### Share of Y replaced by Pb needed for a target mean nearest-neighbour distance of YS (rock salt)

Which share of Y replaced by Pb brings the mean nearest-neighbour distance of YS (rock salt) to 2.85 Å, within 0.01 Å? Calculations with PET-OMAD-S, done in UPET, settle this. The choice of setting is limited to 0, 25, 50, 75 and 100 %.

First run at 25 %. Result: 2.79 Å.
Below the target. One point gives no direction. Second run at 50 %: 2.84 Å.
This is close enough. The search stops.